At which share of O replaced by H does the maximum gap near the Fermi level of SiO2 (rutile) reach 3.89 eV, to within 0.10 eV? Calculations with PBEsol in GPAW can answer that. Before these calculations, the crystal structures had been relaxed with r2SCAN. The search is confined to 0, 6.25, 12.5 and 25 %, as these are the only settings at which runs can be made.

Starting at 12.5 %, the calculation gives 2.63 eV. The value is below the target. With a single point the direction is unclear, so the next run is at 0 %, giving 5.26 eV. The last two points, joined by a straight line, suggest about 6.5 %. Taking the nearest setting, 6.25 %, the result is 3.94 eV. That meets the target within the tolerance, so no further runs are needed.